The mean nearest-neighbour distance of NiRuGe2 (P4/mmm) as a function of shear strain between [110] and [001]

The question for NiRuGe2 (P4/mmm) is at which shear strain between [110] and [001] its mean nearest-neighbour distance reaches 2.525 Å, within 0.004 Å. We answer it with PBEsol calculations in Quantum ESPRESSO 7.5. The calculations can only be run at the following settings: 0, +1.8, +3.6 and +5.4 %.

The first run, at 0 %, gives 2.548 Å. Since the first run, made at the end of the range, gave a value that was too high, every setting that could lower it lies on the same side. We take +3.6 % next and find 2.497 Å. A straight line through the last two runs reaches the target at about +1.6 %. The nearest setting available is +1.8 %, which gives 2.523 Å. With this value inside the tolerance, the search is complete after three runs.